The task is to find a biaxial strain in the (001) plane for ZnH6C2 (P2_1/c). At that biaxial strain in the (001) plane, the strain normal to the plane should be 2.6 %, within 0.2 %. Calculations with rVV10 in the unnamed code answer this. The settings at which a calculation may be performed are restricted to -2, -1, +1 and +2 %.

Start at +2 %. The result is −2.2 %.

So far the result was too low. It is known that a crystal that is stretched in a plane usually gets thinner across it. That pointed to +1 % as the next setting. The run gave −0.9 %.

A straight line through the last two runs reaches the target at about −1.7 %. The nearest available setting is −2 %. It gives 2.7 %.

The value is close enough to the target. No further runs are needed.